## A search among films that contain mercury for a prescribed ionisation energy

From a pool of 13 films that contain mercury, one candidate at a time is calculated with r2SCAN in VASP, with the goal of finding an ionisation energy of 5.23 eV to within 0.03 eV. The candidates are listed below together with their mean nearest-neighbour distance, as obtained in earlier calculations.

| candidate | crystal structure | film | mean nearest-neighbour distance (Å) |
|---|---|---|---|
| Cd2HgTeS2(11-20) | P3m1 | 4.3 Å | 2.525 |
| ZnCdHgTe3(11-20) | P3m1 | 6.7 Å | 2.705 |
| Hg2TeS(11-20) | R3m | 8.8 Å | 2.573 |
| CdHg4S5(100) | Imm2 | 8.3 Å | 2.487 |
| HgSe(110) | zinc blende | 10.9 Å | 2.632 |
| ZnBeHgTe3(010) | Cm | 6.4 Å | 2.515 |
| ZnHg4Te5(11-20) | R3m | 9.1 Å | 2.726 |
| ZnHgSe2(11-20) | R3m | 8.3 Å | 2.468 |
| Mg3HgSe2S2(11-20) | P3m1 | 8.3 Å | 2.453 |
| ZnHg2Te3(010) | Imm2 | 13.8 Å | 2.702 |
| MgHg2Te2S(11-20) | P3m1 | 4.5 Å | 2.579 |
| MgHgTeSe(11-20) | R3m | 6.7 Å | 2.628 |
| Cd2HgTe2Se(11-20) | P3m1 | 6.8 Å | 2.708 |

Among films that contain mercury, previous calculations show that a larger mean nearest-neighbour distance generally accompanies a lower ionisation energy. The selection is informed by this correlation.

1. The first candidate, MgHgTeSe(11-20), gives an ionisation energy of 5.55 eV.
2. The result is above the target, so ZnHg4Te5(11-20), with a larger mean nearest-neighbour distance of 2.726 Å, is calculated next and gives 5.21 eV.

Agreement with 5.23 eV is achieved within the tolerance, identifying this crystal as the one sought.